## Search over pressure for a target density of Tc (hcp)

Goal: the pressure at which the density of Tc (hcp) reaches 11.94 g/cm³, within 0.03 g/cm³. Calculations use PBEsol in ABINIT. Calculations can be done for 0, 5, 10 and 20 GPa and for no other settings.

First setting 20 GPa. The value comes out as 12.27 g/cm³.

Current value: too high. Since pressure raises the density, the search moves toward 5 GPa. The run at 5 GPa gives 11.79 g/cm³.

The last two points on a straight line give about 9.7 GPa for the target. The run goes to 10 GPa, the nearest option, and gives 11.96 g/cm³.

This is close enough. The search is complete after three runs.